# Search over pressure for a target mean nearest-neighbour distance of Al12NiAgRh2 (I4/mmm)

We search for the pressure that brings the mean nearest-neighbour distance of Al12NiAgRh2 (I4/mmm) to 2.6539 Å ± 0.0020 Å, using PBEsol in VASP. No settings other than 0, 2, 4, 6 and 8 GPa can be run.

A first calculation at 0 GPa returns 2.6663 Å. The value so far is too high. Since pressure usually brings the atoms closer together, the next run uses 2 GPa, which gives 2.6548 Å. This is within the tolerance, so the search ends after two runs.